We want to find the share of Cl replaced by I at which NaCl (rock salt) has a Debye temperature of 244.1 K, give or take 8.0 K. The runs use PET-OMAD-S in UPET. The set of settings that can be run is fixed to 0, 25, 75 and 100 %.

Running at 100 % first, we obtain 156.7 K. With the first run at the end of the range already too low, every remaining candidate lies on one side. The workflow picks 25 % and obtains 245.3 K. That is close enough to 244.1 K, and the search ends after two runs.